Using VASP 6.6.1 with PBEsol, runs for LiGaSe2 (R3m) at different values of thickness of a film with (11-20) faces are made until the electron affinity comes within 0.06 eV of 3.74 eV. Structures were relaxed beforehand with PBE. Available settings for the runs: 4.1, 8.1, 12.2 and 16.2 Å, and no others.

A first run is made at 8.1 Å and gives 4.48 eV. That is too high, and one run does not show which way to move, so a second run goes at 16.2 Å. It gives 4.87 eV.

Next comes 4.1 Å, on the other side, because the previous step led away from the target. It yields 3.75 eV. Close enough to 3.74 eV. Done after three runs.

The table below collects every run so far, in order of execution.

```
thickness (Å)	electron affinity (eV)
8.1	4.48
16.2	4.87
4.1	3.75
```